This section searches 10 films that contain carbon for an electron affinity of 1.5 eV ± 0.1 eV. Calculations use HSE06 in VASP, one candidate at a time. Input structures: relaxed with PBE. The band gap of each candidate is known from earlier calculations:

```
candidate            crystal structure                    film  band gap (eV)
Al2CS(11-20)                       R3m                   8.6 Å           1.33
TiSiC2(11-20)                     P3m1                   6.4 Å           1.70
HfC(110)                   zinc blende                  10.7 Å           0.83
Rb2PdC2(11-20)                   P-3m1                  10.9 Å           1.71
Si5SnC6(10-10)                    P31m                  14.3 Å           2.60
SiGeSn3C3(11-20)                   R3m                   3.6 Å           0.48
Mg2Sn2TeSeC2(11-20)                  –  8 Å, Se at the surface           0.29
SnC(11-20)                    wurtzite         5.4 Å, H-capped           3.84
Al4TeC2S(11-20)                      –   7 Å, S at the surface           1.82
KCaCO3F(11-20)                   P-6m2                   5.2 Å           5.39
```

The choice of the next candidate follows a trend seen in earlier results for films that contain carbon: a larger band gap mostly comes with a smaller electron affinity.

First calculated: SnC(11-20), with an electron affinity of 1.7 eV.

The value is too high. KCaCO3F(11-20), whose band gap is larger at 5.39 eV, is calculated next and gives 1.5 eV.

This crystal is the one that was looked for.